**Finding a chosen surface energy among films that contain thorium**

The target is a surface energy of 1.04 J/m², within 0.05 J/m². There are 11 films that contain thorium to choose from. Candidates are calculated one by one, using PBEsol in the unnamed plane-wave code. For each candidate, the mean nearest-neighbour distance has already been calculated. The values are collected below.

| candidate | crystal structure | film | mean nearest-neighbour distance (Å) |
|---|---|---|---|
| ThPd(001) | Pnma | 14.5 Å | 2.89 |
| ThTl3(111) | Cu3Au type | 11.0 Å | 3.25 |
| ThCo2Si2(100) | I4/mmm | 6.0 Å | 2.37 |
| ThSb2(100) | P4/nmm | 6.5 Å | 3.09 |
| Th3Na(111) | Cu3Au type | 11.4 Å | 3.37 |
| Th2Al(101) | I4/mcm | 13.5 Å | 3.03 |
| ThGe2(001) | Cmcm | 7.9 Å | 2.71 |
| ThCd2(11-20) | P6/mmm | 10.0 Å | 3.03 |
| ThWB4(010) | Cmmm | 4.8 Å | 2.04 |
| ThSi2(110) | I4_1/amd | 7.2 Å | 2.61 |
| ThRh2(10-10) | P6_3/mmc | 8.1 Å | 2.64 |

For films that contain thorium, earlier results link two properties. When the mean nearest-neighbour distance is larger, the surface energy is mostly lower. The search follows this trend.

First comes Th2Al(101). Its result is 1.41 J/m². The value is too high. The next crystal, ThTl3(111), has a larger mean nearest-neighbour distance: 3.25 Å. It gives 0.77 J/m². Use a straight line through the two latest results. It suggests a mean nearest-neighbour distance of about 3.16 Å. The nearest candidate left is ThSb2(100), at 3.09 Å. It gives 1.19 J/m². In all, three runs were made. None of them gave the wanted crystal. By the rule that guided the search, its mean nearest-neighbour distance should be between 3.09 Å and 3.25 Å. No untried candidate has a mean nearest-neighbour distance in that range. The closest value, 1.19 J/m², was found for ThSb2(100).